Using Quantum ESPRESSO with PBEsol, we determined which biaxial strain in the (0001) plane brings the minimum direct gap of ScGaN2 (P3m1) to 2.0 eV, allowing a deviation of 0.1 eV. Runs are available at -2, -1, 0, +1 and +2 % and at no other settings.

At 0 %, the calculated value is 2.3 eV.

Since the first value is above the target and its dependence on the setting is not yet known, a second run at -1 % was made. The result is 2.4 eV.

A straight line through the last two runs reaches the target at about +3.0 %. The nearest available setting is +2 %, which gives 1.7 eV.

A linear estimate based on the last two points places the target near +0.7 %. We therefore ran at +1 %, the closest setting available, and obtained 2.0 eV.

With the target of 2.0 eV now matched within the tolerance, the search ends after four runs.